Among 10 films with (11-20) faces, we look for one that reaches a surface energy of 0.20 J/m², within 0.05 J/m², calculating each candidate with PET-OMat-S in UPET.

Earlier calculations give the mean nearest-neighbour distance of each candidate, as the following table lists.

```
candidate         crystal structure    film  mean nearest-neighbour distance (Å)
Ce2AsN(11-20)                  R-3m   3.8 Å                               2.3968
CaSi2(11-20)                   R-3m   3.9 Å                               2.5168
CdPb3S4(11-20)                 R-3m   6.1 Å                               2.6370
MgTiIn2N4(11-20)              P-6m2   7.0 Å                               2.0264
MgHg2S3(11-20)                 P3m1   4.1 Å                               2.4416
Na5BrCl4(11-20)                R-3m   4.0 Å                               2.6646
LaY(11-20)                      R3m   5.5 Å                               3.4896
GeC(11-20)                     R-3m  16.3 Å                               1.7649
Al4InSb5(11-20)                 R3m   8.8 Å                               2.7013
ScNbC2(11-20)                  R-3m   6.4 Å                               2.1035
```

To choose among the candidates, the search uses what earlier results show for films with (11-20) faces, namely that a larger mean nearest-neighbour distance mostly comes with a lower surface energy. The search starts with MgTiIn2N4(11-20), whose surface energy comes out as 1.20 J/m². This is too high, so the next candidate has a larger mean nearest-neighbour distance: Na5BrCl4(11-20), with 2.6646 Å. It gives 0.25 J/m². The crystal thus fulfils the condition, and the search ends after two runs.